Search among crystals that contain indium for a given effective electron mass

Among 8 crystals that contain indium, we look for one with an effective electron mass of 0.20 mₑ, to within 0.01 mₑ. Candidates are calculated one after another with RPBE in GPAW.

For each candidate, the minimum direct gap is already available from previous calculations:

| candidate | structure | minimum direct gap (eV) |
|---|---|---|
| YInN2 | R-3m | 1.65 |
| AlGaIn2O6 | P-6m2 | 1.78 |
| AlInP2 | P-4m2 | 1.55 |
| Al5InP6 | P3m1 | 1.99 |
| ScInN2 | P3m1 | 1.36 |
| Al2InSbAs2 | I-4m2 | 0.52 |
| Al2InSbP2 | I-4m2 | 0.90 |
| YInN2 | P3m1 | 0.81 |

In earlier results for crystals that contain indium, the minimum direct gap and the effective electron mass mostly rise together: a larger minimum direct gap, a larger effective electron mass. This trend guides the search among the candidates.

The first candidate is Al5InP6. Its effective electron mass comes out at 0.36 mₑ. To lower the result, YInN2 (P3m1) is taken next, with a smaller minimum direct gap of 0.81 eV. It gives 0.13 mₑ. Since the value is below the target, we move to a larger minimum direct gap and take ScInN2, whose minimum direct gap is 1.36 eV. The result is 0.20 mₑ. The tolerance is met, and the search ends with this crystal.